Finding the share of Se replaced by S that gives BeSe (zinc blende) the wanted lattice parameter a

Using PBEsol in VASP, we look for the share of Se replaced by S at which BeSe (zinc blende) reaches a lattice parameter a of 4.8358 Å, allowing 0.0100 Å either way. Only a fixed set of settings is available for runs, namely 0, 25, 50, 75 and 100 %.

Our first run is at 75 %, with a result of 4.9144 Å. The value is too high, but one run does not show the direction. We try 25 % next and get 5.0611 Å. Wrong direction. We go to the other side instead, at 100 %, and get 4.8410 Å. With that, the result is inside the tolerance and no further runs are needed.

For reference, this is the full list of runs, oldest first:

| share replaced (%) | a (Å) |
|---|---|
| 75 | 4.9144 |
| 25 | 5.0611 |
| 100 | 4.8410 |